## Volume per atom of LaLuO3 (P3m1) as a function of biaxial strain in the (0001) plane

Calculations with PBE+D3(BJ) in CP2K are used to find the biaxial strain in the (0001) plane that gives LaLuO3 (P3m1) a volume per atom of 14.660 Å³, with a tolerance of 0.020 Å³. Runs are available at -0.75, 0, +0.75 and +1.5 % and at no intermediate or further settings.

Starting at 0 %, the calculated value is 14.627 Å³. The result so far is too low. Since stretching a crystal usually gives it more volume, the next run used +1.5 %, which gave 14.814 Å³. With the target between the results at 0 % and +1.5 %, a run at +0.75 % is made next and gives 14.721 Å³. The target of 14.660 Å³ lies between the results for 0 % and +0.75 %, which are neighbouring settings, but neither result is within the tolerance. The closest is 0 %, with 14.627 Å³. A straight line between the two results reaches the target at about +0.26 %.